The goal is a formation energy of -1.7649 eV/atom, within 0.0700 eV/atom, found among 9 crystals that contain rhenium. The formation energy of each candidate is calculated in turn with PBE in GPAW 26.7.0. The table below gives the mean atomic mass of each candidate, which is known beforehand.

| candidate | structure | mean atomic mass (u) |
|---|---|---|
| GaTlCo4Re2 | R-3m | 110.3 |
| ZnNi2Re | Pmmm | 92.2 |
| ReP2 | P6_3/mmc | 82.7 |
| VRe2Sn | Ama2 | 135.5 |
| ReMoTeO9 | Amm2 | 46.1 |
| Re2SiGe | P2_1 | 118.3 |
| Na2Re2AsP | P4mm | 87.4 |
| CrReO4 | Immm | 50.4 |
| NbCo2ReP2 | Pmn2_1 | 76.5 |

For crystals that contain rhenium, the mean atomic mass and the formation energy have mostly risen together in earlier results. So we pick candidates with that in mind.

For ReP2, the first candidate, the calculation gives 0.2042 eV/atom. Since the result is too high, we turn to CrReO4, which has a lower mean atomic mass (50.4 u). It gives -1.7239 eV/atom. That matches -1.7649 eV/atom within the tolerance, so this is our crystal.